Selecting from crystals of three elements by their volumes per atom

Calculations with PBEsol, carried out in VASP 6.6.1 for one candidate after another, are used to find which of 10 crystals of three elements has a volume per atom of 28.44 Å³ within 0.60 Å³.

Already available for all candidates is the mean atomic mass, listed in the following table.

\begin{tabular}{lr}
\hline
candidate & mean atomic mass (u) \\
\hline
Ge3SnS4 (Pm) & 58.10 \\
Al2GaN3 (C222) & 27.62 \\
MnCdTe2 (P3m1) & 105.64 \\
Cd4HgSe5 (P6\_3mc) & 104.51 \\
ZrSi3O8 (Fmm2) & 25.29 \\
Co2NiSe4 (spinel) & 70.35 \\
VCo3Si8 (Cmmm) & 37.70 \\
Al3SbAs2 (C222\_1) & 58.76 \\
KIO3 (P2\_1/m) & 42.80 \\
Ru2SiGe (R-3m) & 75.71 \\
\hline
\end{tabular}

In the search that follows, one guide is the trend seen earlier for crystals of three elements: where the mean atomic mass is higher, the volume per atom is mostly larger as well.

1. A first calculation, for Co2NiSe4, yields a volume per atom of 16.43 Å³.
2. With the last value too low, Cd4HgSe5 is taken next, as its mean atomic mass (104.51 u) is higher. The calculation yields 28.42 Å³.

The crystal sought is therefore this one, found within the tolerance of the target after two runs.